The question is which share of As replaced by Sb gives AlAs (zinc blende) a Young's modulus of 86.0 GPa, allowing a deviation of 1.0 GPa. I answer it with UPET 0.3.1, at the PET-OMAD-S level. Only the settings 0, 25, 50, 75 and 100 % are open to calculation.

At 100 % the result is 73.0 GPa. I began at an extreme setting, and the value came out too low. That leaves the settings on a single side, and of these I take 75 % next. The result is 77.1 GPa. A straight line through the last two runs reaches the target at about 21 %. The nearest setting available is 25 %, which gives 86.5 GPa. The result falls inside the tolerance, and I stop the search at this point.